Screening crystals of space group P-43m by minimum direct gap

Which of these 11 crystals of space group P-43m reaches a minimum direct gap of 1.37 eV, to within 0.10 eV? To find out, we run G0W0@PBE calculations in VASP 6.6.1, one crystal after another. Structure relaxation was done in an earlier step, using PBEsol. The table below lists the mean atomic mass of each candidate, which is already known.

```
candidate  mean atomic mass (u)
Al4P3N                     26.9
NbCu3Se4                   74.9
Sc3GaN4                    32.6
GaAl3N4                    25.8
AlB3N4                     14.4
TaCu3S4                    62.5
InB3N4                     25.4
Al3InP4                    40.0
Si3Ge4Sn                   61.7
Al3InAs4                   61.9
Al3InSb4                   85.4
```

For crystals of space group P-43m, earlier calculations suggest that as mean atomic mass rises, minimum direct gap tends to fall. The choice of the next candidate follows this trend.

We start with GaAl3N4, which gives 4.76 eV. The result is above the target. Next is NbCu3Se4, whose mean atomic mass is higher at 74.9 u, and it comes out at 2.44 eV. That is too high, so we move to a crystal with a higher mean atomic mass: Al3InSb4, at 85.4 u. It gives 1.42 eV. The result lies within the tolerance, which makes this crystal the answer.